Which biaxial strain in the (11-20) plane brings the minimum direct gap of GaAl3N4 (R-3m) to 3.728 eV? We accept anything within 0.030 eV. To find out, we run PBE in VASP. Nothing between the listed points is computed. The available settings are -1.5, -0.75, 0, +0.75 and +1.5 %.

The first run is at 0 %. It gives 3.629 eV.
The result is too low. We need a second point to see the trend. At +1.5 % we get 3.265 eV.
Use the last two points for a linear estimate. That gives about -0.41 %. The available setting nearest to it is -0.75 %, with 3.717 eV.
That result falls inside the tolerance. The search ends here, with three runs in total.

This table puts every run from the text in one place. It keeps the order in which they ran.

```
strain (%)	minimum direct gap (eV)
0	3.629
1.5	3.265
-0.75	3.717
```